Finding the biaxial strain in the (0001) plane that gives NbPt2Te4S2 (P3m1) its desired density

At which biaxial strain in the (0001) plane does the density of NbPt2Te4S2 (P3m1) reach 8.71 g/cm³, within 0.01 g/cm³? Calculations with PBE+D3(BJ) in VASP 6.6.1 are used to answer this question. Within this study, a crystal can be computed at -1, 0, +1 and +2 % only.

A first calculation at +2 % yields 8.55 g/cm³. It is well established that stretching a crystal usually lowers its density. As the current result was too low, the setting 0 % was the sensible next choice, and it returned 8.67 g/cm³. On a linear estimate from the last two runs, the target lies near −0.7 %. The nearest setting on offer is −1 %, with a result of 8.71 g/cm³. This meets the target within the tolerance, and three runs were needed in all.